Using VASP 6.6.1 with r2SCAN, several runs were made to find the strain along [001] under uniaxial stress at which W3MoO12 (I4mm) has a density of 6.237 g/cm³, allowing a difference of 0.005 g/cm³. Calculations can only be carried out at the following settings: -0.8, 0, +0.8 and +1.6 %.

The first run, at 0 %, gives 6.206 g/cm³.

Because stretching a crystal usually lowers its density, and the value at this point is too low, it makes sense to move to -0.8 %. This run gave 6.240 g/cm³. Since this lies within the tolerance, no further runs are needed.